At what pressure does Ni3PtSi3Ge (Pm) attain a mean nearest-neighbour distance of 2.3301 Å, to within 0.0010 Å? Calculations with MACE-MPA-0 in MACE are used to answer this. Calculations are available only at the following settings: 0, 2, 4 and 8 GPa.

Starting at 0 GPa, one obtains 2.3377 Å. So far the value is too high. It is known that pressure usually brings the atoms closer together. The search therefore moves to 4 GPa, and the result is 2.3241 Å. A linear estimate from the two latest runs gives approximately 2.2 GPa. The nearest available setting is 2 GPa, where the result is 2.3305 Å. The result at 2 GPa, 2.3305 Å, is sufficiently close to 2.3301 Å. In total, three runs were needed.